Which of the 15 crystals that contain zinc reaches a band gap of 1.42 eV, within 0.20 eV? The candidates are calculated in turn with HSE06, using VASP. The geometries entering these calculations come from an earlier relaxation with r2SCAN. For all candidates, the mean atomic mass is known in advance:

```json
[
  {"candidate": "Zn3Hg2TeS4 (R3m)", "mean atomic mass (u)": 85},
  {"candidate": "TiZnCu2Se2S2 (Fmm2)", "mean atomic mass (u)": 58},
  {"candidate": "ZnAlGaO4 (Imma)", "mean atomic mass (u)": 32},
  {"candidate": "ZnAlInO4 (Imma)", "mean atomic mass (u)": 39},
  {"candidate": "MgZn2Te3 (P-3m1)", "mean atomic mass (u)": 90},
  {"candidate": "Mg4ZnNi3O8 (P-6m2)", "mean atomic mass (u)": 29},
  {"candidate": "ZnGeP2 (P-4m2)", "mean atomic mass (u)": 50},
  {"candidate": "Zn4HgTe5 (R3m)", "mean atomic mass (u)": 110},
  {"candidate": "Mg2Zn3O5 (Imm2)", "mean atomic mass (u)": 32},
  {"candidate": "Zn3Hg3Te5Se (P3m1)", "mean atomic mass (u)": 126},
  {"candidate": "Zn2CdSe3 (P3m1)", "mean atomic mass (u)": 80},
  {"candidate": "Zn2Cu4GeSnSe8 (Amm2)", "mean atomic mass (u)": 76},
  {"candidate": "ZnBeTeSe (Pmm2)", "mean atomic mass (u)": 70},
  {"candidate": "ZnCd3HgSe5 (Cc)", "mean atomic mass (u)": 100},
  {"candidate": "MgZnSn2As4 (I-4)", "mean atomic mass (u)": 78}
]
```

Since earlier results for crystals that contain zinc show that a higher mean atomic mass mostly comes with a smaller band gap, the candidates are chosen with this in mind. The first candidate is Zn4HgTe5, and its band gap comes out as 1.20 eV. The result falls short of the target. The next candidate therefore has a lower mean atomic mass: ZnCd3HgSe5 (100 u), which gives 1.28 eV. The result falls within the tolerance, and the search among the crystals stops here after two runs.